Effect of biaxial strain in the (001) plane on the volume per atom of MgCd2 (C2/m)

The biaxial strain in the (001) plane at which MgCd2 (C2/m) attains a volume per atom of 20.79 Å³, within 0.04 Å³, is sought through calculations with PBEsol in SIESTA. Results are available solely for -1, 0, +1 and +2 %.

The search starts at +2 %, with 21.02 Å³. It is known that stretching a crystal usually gives it more volume. As the value obtained so far is too high, +1 % is chosen next and yields 20.80 Å³. The result matches the target of 20.79 Å³ within the tolerance, so the search ends after two runs.